Which strain along [100] under uniaxial stress gives SiGe2SnO8 (Cmmm) a minimum direct gap of 1.81 eV, within 0.01 eV? This is determined with LDA in GPAW. Structures were relaxed beforehand with PBEsol. The available settings are limited to -1.5, -1, -0.5 and 0 %.

A first run at 0 % yields 1.71 eV.
Because the first run, at the end of the range, already came out too low, the search moves to the remaining side and continues with -1 %: 1.78 eV.
Taking the last two runs as a straight line, the target falls at about -1.43 %. The closest setting available, -1.5 %, yields 1.81 eV.
This meets the target within the tolerance. The search ends after three runs.